Find which of 11 crystals of space group P6_3mc has a band gap within 0.08 eV of 1.38 eV. Each candidate is calculated in turn, using LDA in FLEUR MaX-R8.1. The geometries used here come from relaxations with r2SCAN.

Known values of mean atomic mass for the candidates:

| candidate | mean atomic mass (u) |
|---|---|
| CaAuSb | 119.6 |
| ZnS | 48.7 |
| KGeSb | 77.8 |
| TaAlMoC | 79.0 |
| LiScGe | 41.5 |
| GeC | 42.3 |
| Ru7B3 | 74.0 |
| MgCd2S3 | 57.6 |
| KSnSb | 93.2 |
| ZrHfRe4 | 169.1 |
| ZrSiC2 | 35.8 |

Earlier results suggest that, for crystals of space group P6_3mc, a higher mean atomic mass usually comes with a smaller band gap, so we choose accordingly. Starting with ZnS, the calculated band gap is 1.92 eV. The result is too high, so a crystal with a higher mean atomic mass comes next: Ru7B3, with a mean atomic mass of 74.0 u. It gives 0.00 eV. Linearly, the target corresponds to a mean atomic mass of about 55.8 u. Among the remaining crystals, MgCd2S3, with 57.6 u, is nearest. It gives 1.38 eV. The result agrees with the target of 1.38 eV within the tolerance, so this is the crystal sought.